Choosing the strain along [0001] under uniaxial stress for a set maximum zone-centre phonon frequency without LO shift in BN (wurtzite)

The question is which strain along [0001] under uniaxial stress brings the maximum zone-centre phonon frequency without LO shift of BN (wurtzite) to 1105.8 cm⁻¹ within 0.5 cm⁻¹. It is answered by runs with PBEsol in Quantum ESPRESSO. Runs are possible only at 0, +0.5, +1 and +1.5 %.

The first run is at 0 % and gives 1116.4 cm⁻¹. At the extreme setting of the first run, the value is too high. This leaves settings on one side only. The search moves to +0.5 %. It gives 1112.7 cm⁻¹.

Joined by a straight line, the last two runs reach the target at about +1.43 %. So the next run is at +1.5 %, the nearest setting available. It gives 1105.5 cm⁻¹. This is within the tolerance of the target. The search ends with three runs in total.